The aim here is to find, among 11 crystals of two elements, one with a transverse speed of sound of 4.3 km/s to within 0.1 km/s. Each candidate gets its own MACE-MPA-0+D3(BJ) calculation in MACE, one after the other.

The table gives the known mean atomic mass of each candidate.

```
candidate,mean atomic mass (u)
ZnO (zinc blende),41
AlN (wurtzite),20
Lu2O3 (R-3c),80
NbP (I4_1md),62
ZnSe (zinc blende),72
NbN (I4_1md),53
AlAs (zinc blende),51
SiC (zinc blende),20
NbAs (I4_1md),84
AlP (zinc blende),29
SrS (rock salt),60
```

In earlier results for crystals of two elements, those with a higher mean atomic mass have tended to show a lower transverse speed of sound, and we use that to choose the next candidate.

The first candidate is NbAs, and it gives 3.6 km/s. The result is below the target, so the next pick has a lower mean atomic mass. That is ZnSe, with 72 u, and it gives 2.3 km/s. Contrary to the rule of thumb, ZnSe took us further from the target. Clearly the mean atomic mass doesn't decide everything, and the search goes on. Since we fell short, the next candidate is ZnO, whose mean atomic mass is lower at 41 u. It comes out at 2.7 km/s. To bring the value up to the target, we chose a crystal with a lower mean atomic mass, namely AlN at 20 u. The result is 5.7 km/s. The straight line through the last two results reaches the target at a mean atomic mass of about 30 u, so AlP, with 29 u, is next. It comes out at 4.3 km/s. That matches the target of 4.3 km/s, so this crystal is our answer and the search is done.